# Value of the biaxial strain in the (100) plane for a chosen mean nearest-neighbour distance in ZrCu (Cmcm)

At which biaxial strain in the (100) plane does the mean nearest-neighbour distance of ZrCu (Cmcm) reach 2.6586 Å, within 0.0040 Å? r2SCAN calculations in VASP answer this. Calculations are available only at the following settings: -3, -1.5, 0, +1.5 and +3 %.

Starting at 0 %, the value comes out as 2.6389 Å.

The result is too low, and because stretching a crystal usually moves its atoms apart, the next setting is +1.5 %. It yields 2.6613 Å. The result meets the target of 2.6586 Å within the tolerance, so no further run is needed. The search took two runs.